### Share of Al replaced by In as a means of setting the formation energy of GaAlP2 (Pm)

At which share of Al replaced by In does the formation energy of GaAlP2 (Pm) attain -0.3072 eV/atom, within a tolerance of 0.0100 eV/atom? This question is addressed by MACE-MPA-0 calculations in MACE. Runs could be performed exclusively at 0, 25, 50, 75 and 100 %, and no intermediate settings were considered.

An initial calculation at 0 % yields -0.5294 eV/atom. A result that is too low at the outermost setting leaves only one direction open. The subsequent run therefore used 25 %, for which the value was -0.4702 eV/atom. A linear estimate from the last two runs gives about 94 %. The nearest setting that can be used is 100 %, yielding -0.3058 eV/atom. The value thus meets the target of -0.3072 eV/atom within the stated tolerance, and the search ends here after three runs.